Goal: find the isotropic strain that brings the band gap of BN (zinc blende) to 5.20 eV within 0.01 eV, using r2SCAN calculations in the unnamed code. For this check, calculations are possible at -5.31, -2.65, -1.87, -1.26 and 0 % only, and I cannot add intermediate settings.

A first calculation at 0 % yields 5.00 eV.

I began at one end of the available settings. The value was too low, so the only settings left to try were on one side, and I continued with −1.26 %. It gave 5.05 eV.

A linear estimate from the last two points puts the target near −5.04 %. I ran the closest setting, −5.31 %, and got 5.20 eV.

This is close enough to the target of 5.20 eV, and the search ends after three runs.